We want a crystal with a mean nearest-neighbour distance of 2.2754 Å, to within 0.0060 Å, from a list of 9 crystals of space group P4/mmm that contain oxygen. The calculations, with CHGNet 0.3.0 in the chgnet package, go one candidate at a time.

The mean atomic mass of every candidate is already known and is listed in the table below.

| candidate | mean atomic mass (u) |
|---|---|
| Sr2HfSnO6 | 57 |
| HfTiO4 | 48 |
| Ba2SrHf3O9 | 69 |
| La2ScFeO6 | 47 |
| AlCoBi2O6 | 60 |
| CaTi2PbO6 | 44 |
| Ba2TaBiO6 | 76 |
| ZrHfO4 | 56 |
| HfTiSn2O6 | 56 |

In earlier results for crystals of space group P4/mmm that contain oxygen, the mean atomic mass and the mean nearest-neighbour distance have mostly risen together, so that a higher mean atomic mass meant a larger mean nearest-neighbour distance. The search follows this trend.

1. The calculation for ZrHfO4, the first candidate, gives 2.2069 Å.
2. The result is below the target. Turning to a crystal with a higher mean atomic mass, we pick Ba2SrHf3O9 (69 u) and get 2.2586 Å.
3. A straight line through the last two results puts the target at a mean atomic mass of about 73 u. Of the candidates left, Ba2TaBiO6 comes nearest (76 u), and it gives 2.2729 Å.

This is close enough to the target of 2.2754 Å, so this crystal is the one the search was looking for, found after three runs.